## Finding the pressure that gives HfO2 (rutile) a target band gap

For HfO2 (rutile), I need the pressure that brings the band gap to 5.864 eV, within 0.020 eV. The runs use HSE06@PBE in GPAW. The geometries come from an earlier PBE relaxation. Only 0, 3, 6 and 12 GPa can be computed, so I stay with those.

First run, at 3 GPa: 5.779 eV. Below the target. To find the direction, I add a run at 6 GPa. It gives 5.824 eV. The last step went the right way, only not far enough. At 12 GPa the result is 5.910 eV. The search ends without a match. 6 GPa and 12 GPa are neighbouring settings whose results bracket 5.864 eV, yet both miss the tolerance. I keep 6 GPa as the closest, at 5.824 eV. Interpolating linearly, 5.864 eV would be reached at about 8.8 GPa.